## Tuning the minimum direct gap of Ga3As2N (I-4m2) by biaxial strain in the (001) plane

For Ga3As2N (I-4m2), we look for the biaxial strain in the (001) plane that brings the minimum direct gap to 0.33 eV, allowing a tolerance of 0.01 eV. Each run is a calculation with HSE06 in VASP 6.6.1. The geometry of each crystal comes from an earlier relaxation with r2SCAN. The calculations are limited to a fixed set of settings, namely -0.8, 0, +0.8 and +1.6 %, and no values in between are available.

At 0 %, the starting point, the result is 0.27 eV.

The result lies below the target, and one run alone does not tell us the direction. At -0.8 % we get 0.20 eV.

If we draw a straight line through the last two points, it meets the target near +0.69 %. We take +0.8 %, the closest setting we have, and obtain 0.33 eV.

The result is close enough to the target of 0.33 eV, and no further runs are needed.

The table below lists every run described above, in the order in which they were made.

```
strain (%)  minimum direct gap (eV)
0                              0.27
-0.8                           0.20
0.8                            0.33
```